Calculations with PBE+D3(BJ) in GPAW are used to determine the biaxial strain in the (0001) plane at which MoS2 (P6_3/mmc) has an effective electron mass of 0.55 mₑ, to within 0.01 mₑ. No settings other than -2, -1, 0, +1 and +2 % were considered in the runs.

We begin at 0 %, where the calculation yields 0.58 mₑ. As the result is too high and the direction of change is not yet known, a second calculation at -2 % follows, giving 0.51 mₑ. From a linear estimate based on the last two runs, the target should lie near -0.9 %. A run at the nearest available setting, -1 %, gives 0.54 mₑ. That result is close enough to the target, so no further runs are needed. In total the search took three runs.